**Finding the biaxial strain in the (010) plane at which BN (Fmm2) has the desired mean nearest-neighbour distance**

For BN (Fmm2), the biaxial strain in the (010) plane is sought at which the mean nearest-neighbour distance equals 1.469 Å to within 0.004 Å. The calculations use r2SCAN+rVV10 in VASP 6.6.1. Calculations are possible at -2.4, -1.2, 0, +1.2 and +2.4 % and at no other settings.

Starting at 0 %, the result is 1.444 Å.

It is known that stretching a crystal usually moves its atoms apart. With the current value too low, this points to +2.4 % as the next setting, which gives 1.479 Å.

Drawing a straight line through the last two results places the target at about +1.7 %. The run is made at +1.2 %, the nearest setting, and gives 1.461 Å.

The settings +1.2 % and +2.4 % are adjacent, and the target, 1.469 Å, falls between their results. Neither lies within the tolerance, so the search ends without a match. The nearest result is that of +1.2 %, 1.461 Å. Linear interpolation places the target at about +1.7 %.

A summary of the runs, in the sequence in which they were made, is given below.

| strain (%) | mean nearest-neighbour distance (Å) |
|---|---|
| 0 | 1.444 |
| 2.4 | 1.479 |
| 1.2 | 1.461 |